Among 11 crystals that contain boron, one with a minimum direct gap of 5.58 eV, within 0.20 eV, is sought. Each candidate gets a separate WC calculation in GPAW 26.7.0. All calculations use structures previously relaxed with r2SCAN.

The candidates and their known mean atomic masses:

| candidate | structure | mean atomic mass (u) |
|---|---|---|
| AlB5N6 | R3 | 13.8 |
| InCu2BS4 | I-4 | 47.6 |
| AlB2SbP2 | P3m1 | 38.7 |
| Ba2ZnB2O6 | R-3m | 41.6 |
| BP | zinc blende | 20.9 |
| B3PN2 | Imm2 | 15.2 |
| InCu2BTe4 | I-4 | 95.4 |
| GaB2SbP2 | P3m1 | 45.8 |
| K2GaBO4 | F-43m | 27.8 |
| BAs | zinc blende | 42.9 |
| LiBO2 | P2_1/c | 12.4 |

Earlier results for crystals that contain boron show that a higher mean atomic mass mostly goes with a smaller minimum direct gap. This guides the choice. The first candidate is K2GaBO4, with a minimum direct gap of 3.46 eV. Below the target. Next is LiBO2, whose mean atomic mass is lower at 12.4 u, giving 5.65 eV. This crystal is the one sought, and the search ends.